### Tuning the minimum direct gap of CsCl (CsCl type) by biaxial strain in the (110) plane

Runs with PBEsol in FLEUR are used to find the biaxial strain in the (110) plane at which CsCl (CsCl type) reaches a minimum direct gap of 4.961 eV. A deviation of up to 0.010 eV is accepted. Structure relaxation was done separately, with LDA. Runs are possible only at -4.5, -3, -1.5 and 0 %.

The search begins with a run at −1.5 %, which gives 5.037 eV.

This lies above the target. A second run at −4.5 % should show which way to go. It yields 4.873 eV.

The last two runs, joined by a straight line, hit the target near −2.9 %. The closest available setting is −3 %, which gives 4.956 eV.

This is within the tolerance of the target, 4.961 eV. The search ends here, after three runs.